**Finding the wanted effective electron mass among crystals that contain gallium**

This exercise looks for an effective electron mass of 0.44 mₑ, within 0.01 mₑ, among 13 crystals that contain gallium. Candidates are run one after the other with r2SCAN in VASP. For each candidate the minimum direct gap is already known from previous calculations, as shown below.

\begin{tabular}{lrr}
\hline
candidate & structure & minimum direct gap (eV) \\
\hline
SrGaBO4 & Pnma & 4.4 \\
Li4AlGa3O8 & P1 & 4.4 \\
Al2GaN3 & Immm & 3.6 \\
Li5GaTeN2 & P4/mmm & 1.0 \\
CaGaSnH & P3m1 & 1.3 \\
Ga5As4P & Cm & 1.2 \\
AlGaIn6N8 & P3m1 & 0.7 \\
AlGa2In3As6 & Cm & 0.5 \\
AlGaIn4N6 & P3 & 0.8 \\
Ga2BP3 & I-4m2 & 0.9 \\
AlGa2InP4 & Amm2 & 1.7 \\
GaIn3P4 & Amm2 & 1.0 \\
YScGa2O6 & P-3m1 & 3.6 \\
\hline
\end{tabular}

Earlier results for crystals that contain gallium show that those with a larger minimum direct gap mostly have a larger effective electron mass. This guides the choice of the next candidate.

The search begins with YScGa2O6, which gives 0.37 mₑ. The value is too low. SrGaBO4, with a larger minimum direct gap of 4.4 eV, comes next and gives 0.44 mₑ. The calculation for SrGaBO4 gives 0.44 mₑ, which meets the target. In total the search needed two runs.